At which strain along [100] under uniaxial stress does the density of RuWN (P4/nmm) reach 14.368 g/cm³, within 0.020 g/cm³? This is determined here through PET-OMat-S calculations in UPET. The admissible settings are limited to -2.4, -1.2, 0, +1.2 and +2.4 %.

A first calculation is made at 0 %, with the result 14.210 g/cm³. At this stage the result is too low. It is known that stretching a crystal usually lowers its density. The search therefore moves to -1.2 %, where the value is 14.285 g/cm³. A straight line through the last two runs reaches the target at about -2.5 %. The nearest available setting, -2.4 %, gives 14.363 g/cm³. The target is thereby reached within the tolerance, which ends the search after a total of three runs.